At which share of Sn replaced by Si does the effective electron mass of SnO2 (rutile) come to 0.45 mₑ, within 0.02 mₑ? We determine this with PBEsol in CP2K. The available settings are 0, 25, 50, 75 and 100 %, and no others.

The search begins at 75 %, where the result is 0.33 mₑ. This lies below the target, and a single run does not show which way to go, so we make a second run at 50 %, which gives 0.26 mₑ. We reverse direction and run at 100 %, since the last step leads away from the target. This yields 0.46 mₑ. At 100 % we reach 0.46 mₑ, close enough to 0.45 mₑ, so the search stops after three runs. The runs, interpolated, give about 98.1 % for exactly 0.45 mₑ.